Problem: which of 14 lanthanum vacancies has a defect formation energy of 13.29 eV, within 0.60 eV? The defect formation energy is calculated with r2SCAN in VASP 6.6.1, one candidate at a time. Given data: the outward shift of the neighbours of every candidate, taken from earlier calculations.

```
candidate  crystal structure                                                defect  mean outward shift of neighbours (Å)
LaB6                   Pm-3m                          La vacancy, cell of 27 atoms                                   0.0
LaMgNi4                F-43m                          La vacancy, cell of 23 atoms                                  -0.2
La4BiSb3               Pm-3m  La vacancy (next to 2 Bi and 4 Sb), cell of 31 atoms                                   0.0
LaYO3                   P3m1                          La vacancy, cell of 29 atoms                                   0.3
LaC2                  I4/mmm                          La vacancy, cell of 23 atoms                                   0.1
La2O3                   Ia-3            La vacancy (site 1 of 2), cell of 39 atoms                                   0.5
LaSe               rock salt                          La vacancy, cell of 31 atoms                                   0.0
LaAgSb2               P4/nmm                          La vacancy, cell of 31 atoms                                   0.0
LaCo2B2               I4/mmm                          La vacancy, cell of 24 atoms                                   0.0
LaCuSeO               P4/nmm                          La vacancy, cell of 31 atoms                                   0.2
LaCl3                 P6_3/m                          La vacancy, cell of 23 atoms                                   0.1
LaGaO3                  R-3c                          La vacancy, cell of 29 atoms                                   0.1
LaH2                fluorite                          La vacancy, cell of 47 atoms                                   0.3
LaFeSi                P4/nmm                          La vacancy, cell of 23 atoms                                   0.0
```

Guide for the choice: in earlier results for lanthanum vacancies, the defect formation energy is mostly higher where the outward shift of the neighbours is larger.

The first candidate is the La vacancy in La4BiSb3, with a defect formation energy of 5.86 eV.

Since the value is too low, the search moves to a larger outward shift of the neighbours. The choice is the La vacancy in LaCuSeO (0.2 Å), which gives 9.21 eV.

Below the target: a larger outward shift of the neighbours is needed, and the La vacancy in LaYO3, at 0.3 Å, gives 13.57 eV.

Since this result meets the target within the tolerance, this crystal is the answer.